At which biaxial strain in the (001) plane does the minimum direct gap of ZrTiO4 (I-4m2) reach 2.509 eV, within 0.008 eV? Calculations with PBEsol+D3(BJ)-ATM in the unnamed code answer this. The data set covers -1, 0, +1 and +2 % and no other settings.

Run 1 is at 0 %. The result is 2.565 eV.

This is above the target, and the direction is not yet known. The next run is at +1 % and gives 2.513 eV. Result: +1 %, with 2.513 eV. This meets the target. The search used two runs.